The question here is the biaxial strain in its plane at which the mean nearest-neighbour distance of PbI2 (single layer) comes to 3.272 Å, within 0.001 Å. It is answered by calculations with PET-OMat-S in UPET 0.3.1. Calculations can be done at -1, -0.5, 0, +0.5 and +1 % and at no other setting.

A first calculation at 0 % yields 3.276 Å.
It is known that stretching a crystal usually moves its atoms apart. With the current value too high, the search continues at -0.5 %, which yields 3.273 Å.
The result lies close enough to 3.272 Å, so the search stops after two runs.